### Setting the thickness of a film with (001) faces to match a wanted mean nearest-neighbour distance for GeO2 (P4_12_12)

This search looks for the thickness of a film with (001) faces that brings the mean nearest-neighbour distance of GeO2 (P4_12_12) to 1.7251 Å within 0.0010 Å, using the unnamed code with r2SCAN. Calculations are possible at 7.2, 10.8, 14.4 and 18 Å, and at no other settings.

Running at 10.8 Å first, we obtain 1.7178 Å. Since the result falls short and a single run shows no direction, we check 14.4 Å as well. There the value is 1.7245 Å. This is within the tolerance of the target, so the search stops here.